For HfSnO4 (Cmmm), the volume per atom depends on the strain along [010] under uniaxial stress. The aim is to find the setting that gives 12.021 Å³ within a tolerance of 0.007 Å³, and LDA calculations in SIESTA 5.4.2 are used for this. It is assumed that runs are possible at -1.5, -1, -0.5 and 0 % and at no other settings.

First, the calculation is carried out at 0 %. The result is 12.162 Å³. It is known that stretching a crystal usually gives it more volume. With the current value too high, the setting is therefore moved to -0.5 %, and 12.110 Å³ is obtained. The linear estimate from the last two runs is about -1.36 %. Since -1.5 % is the nearest available setting, it is chosen, and it gives 12.017 Å³. The required value, 12.021 Å³, is reproduced within the tolerance, and the search is concluded.